For Si4GeSnN8 (Pm), at which biaxial strain in the (001) plane does the density come to 4.267 g/cm³ within 0.010 g/cm³? This is settled by GFN1-xTB calculations in tblite. We can run at -3, -2, -1 and 0 % and at no other settings.

First run at -2 %: 4.294 g/cm³.

Current result too high. Physically, stretching a crystal usually lowers its density. That points towards 0 %, which returns 4.185 g/cm³.

Between -2 % and 0 % the value passes the target, so -1 % is tried next. Result: 4.239 g/cm³.

Search ends without a match. The target of 4.267 g/cm³ falls between the results for -2 % and -1 %, adjacent settings, and both miss by more than the tolerance. Best available: -2 %, giving 4.294 g/cm³. Linear interpolation puts the target at roughly -1.5 %.

For the record, every run described above, oldest first:

| strain (%) | density (g/cm³) |
|---|---|
| -2 | 4.294 |
| 0 | 4.185 |
| -1 | 4.239 |